This search looks for the pressure that brings the density of ZnO (wurtzite) to 5.88 g/cm³ within 0.01 g/cm³. All runs use PET-MAD-S 1.6+D3(BJ) in UPET. The available settings are 0, 2.5, 5 and 7.5 GPa, and runs at settings in between are not possible.

The first run, at 0 GPa, gives 5.78 g/cm³.
Our value at this stage is too low, and pressure raises the density. The next setting is therefore 5 GPa, with a result of 5.97 g/cm³.
Next, 2.5 GPa is chosen as the setting nearest to 2.6 GPa, where a straight line through the last two runs meets the target. It gives 5.88 g/cm³.
Being within the tolerance, this result concludes the search.